Tuning the mean nearest-neighbour distance of GaAl3N4 (P-43m) by biaxial strain in the (001) plane

We look for the biaxial strain in the (001) plane at which the mean nearest-neighbour distance of GaAl3N4 (P-43m) reaches 1.902 Å, within 0.001 Å, using MACE-MPA-0 in MACE 0.3.16. Only the settings -3, -2, -1 and 0 % are available for runs.

Starting at 0 %, the calculation yields 1.914 Å. The value so far is too high. Since stretching a crystal usually moves its atoms apart, the next run uses -1 %, which gives 1.908 Å. The linear estimate from the last two runs is about -2.0 %. At -2 %, the nearest setting available, the result is 1.902 Å. Since this falls within the tolerance, no further run is needed.